Finding the pressure that gives Zn2Sn3O8 (C2/m) a chosen lattice parameter c

Which pressure gives Zn2Sn3O8 (C2/m) a lattice parameter c of 5.484 Å? A deviation of up to 0.003 Å is accepted. The lattice parameter c is calculated with PBE+D3(BJ) in CP2K 2026.2. Runs are possible only at 0, 1.5, 3 and 4.5 GPa.

We start at 0 GPa and get 5.493 Å. So far the result is too high. We know that pressure usually shortens the lattice parameters. That points to 3 GPa, which gives 5.468 Å. The linear estimate from the last two runs is about 1.1 GPa. We take 1.5 GPa, the nearest available, and obtain 5.479 Å. 0 GPa and 1.5 GPa are neighbours, and the target of 5.484 Å falls between their results. Neither is close enough. The better of the two is 1.5 GPa, at 5.479 Å. Between them, a straight line crosses 5.484 Å at about 1.0 GPa.